**Worked problem: a target Young's modulus among crystals of space group R-3m that contain antimony**

Problem: which of 11 crystals of space group R-3m that contain antimony has a Young's modulus of 13.6 GPa, within 3.0 GPa? The Young's modulus is calculated with MACE-MPA-0 in MACE, one candidate at a time. For each candidate, earlier calculations provide the volume per atom:

```
candidate	volume per atom (Å³)
CaAg4Sb2	22.8
Na4BiSb3Se8	26.7
PbSb2O6	13.6
NaSbS2	23.5
GeSb2Te2Se2	27.4
Rb5AuSb2	41.5
Na5AuSb2	27.6
KSbO2	17.3
In2SbP	25.0
Mo3Sb2	19.2
LiSbO2	13.0
```

To choose the next candidate, use the trend seen earlier for crystals of space group R-3m that contain antimony: those with a larger volume per atom mostly have a lower Young's modulus.

For GeSb2Te2Se2, the first candidate, the calculation gives 31.4 GPa.

Too high. Next is Na5AuSb2, chosen for its larger volume per atom of 27.6 Å³, and it gives 21.2 GPa.

Above the target: a larger volume per atom is needed, and Rb5AuSb2, at 41.5 Å³, gives 12.0 GPa.

This is the crystal that was looked for, so the search ends here.